### Screening crystals that contain oxygen by density

I searched 10 crystals that contain oxygen for a density of 5.06 g/cm³, allowing 0.06 g/cm³. The calculations were made with r2SCAN in VASP, one candidate after another.

Each candidate's mean atomic mass, known in advance, is given below:

```
candidate	mean atomic mass (u)
BaCaTi2O6 (Amm2)	36.9
YScO3 (P3m1)	36.4
LaYMgO4 (Aem2)	45.2
Ca3Sc2HfO9 (P-3m1)	35.5
KScHf2O6 (Pmm2)	53.7
NaCdBO3 (C2/c)	32.4
BaGeO3 (P2_12_12_1)	51.6
Sr2Nb2O7 (Cmc2_1)	43.0
MgSnO2 (P4_2mc)	43.8
ZnGeO2 (Cmmm)	42.5
```

In earlier results for crystals that contain oxygen, the mean atomic masses and densities mostly rise together, a higher mean atomic mass going with a higher density. I used this when choosing among the candidates.

1. I began with LaYMgO4, whose density came out as 5.77 g/cm³.
2. That is too high, so I took a crystal with a lower mean atomic mass next: BaCaTi2O6, with a mean atomic mass of 36.9 u. It gave 5.00 g/cm³.

The search can stop here, as this crystal matches the target value, 5.06 g/cm³.